### Selection of crystals of the Cu3Au type that contain aluminium by density of states near the Fermi level

The aim is to identify, among 10 crystals of the Cu3Au type that contain aluminium, a crystal whose density of states near the Fermi level is 0.30 states/eV per atom within 0.02 states/eV per atom. Calculations with r2SCAN in VASP are performed on one candidate at a time. Structural relaxation preceded these calculations and was performed with PBEsol. Each candidate's mean atomic mass has been determined previously and is shown below.

```
candidate  mean atomic mass (u)
ZnAl3                      36.6
Al3Ir                      68.3
AlNi3                      50.8
ScAl3                      31.5
HfAl3                      64.9
Al3Co                      35.0
AlPd3                      86.6
La3Al                     110.9
Zr3Al                      75.2
AlPt3                     153.1
```

Prior results for crystals of the Cu3Au type that contain aluminium suggest that the density of states near the Fermi level is mostly higher where the mean atomic mass is higher, and the search makes use of this relation.

For AlPd3, the first candidate, the density of states near the Fermi level is found to be 0.74 states/eV per atom.

The value lies above the target. The next candidate is therefore Al3Co, with a lower mean atomic mass of 35.0 u, and its calculation yields 0.33 states/eV per atom.

This result is too high, so a crystal with a lower mean atomic mass is taken next: ScAl3, whose mean atomic mass is 31.5 u. It gives 0.30 states/eV per atom.

With this value the search is complete, as this crystal meets the requirement.